Matching a target c-axis lattice thermal conductivity at 300 K within a set of crystals of space group P-4m2

The question is which of 10 crystals of space group P-4m2 reaches a c-axis lattice thermal conductivity at 300 K of 28.62 W/(m K) within 1.00 W/(m K). Calculations with PET-OMat-S+D3(BJ) in UPET address one candidate at a time.

For each candidate, the Debye temperature is already available from earlier calculations. Values are listed below.

| candidate | elastic Debye temperature (K) |
|---|---|
| Zn3CdO4 | 320.69 |
| YInN2 | 306.43 |
| AlGaIn2Sb4 | 210.00 |
| AlInAs2 | 287.16 |
| AlGaIn2As4 | 273.02 |
| CuInS2 | 271.87 |
| YScN2 | 393.56 |
| Ga2AsP | 362.81 |
| YGaN2 | 345.58 |
| AlGaIn2P4 | 350.58 |

Earlier results for crystals of space group P-4m2 show that those with a higher Debye temperature mostly have a higher c-axis lattice thermal conductivity at 300 K. This guides the choice of candidates.

1. Candidate 1, YGaN2: c-axis lattice thermal conductivity at 300 K 13.75 W/(m K).
2. Below target. YScN2, whose Debye temperature is higher at 393.56 K, gives 33.90 W/(m K).
3. From a straight line through the last two points, the target corresponds to a Debye temperature of about 380.99 K. Ga2AsP, at 362.81 K, comes nearest among those left and yields 32.44 W/(m K).
4. A candidate with a lower Debye temperature should bring the value down. The next one is AlGaIn2P4, whose Debye temperature is 350.58 K, and it gives 27.70 W/(m K).

This is the crystal that was sought. The search ends.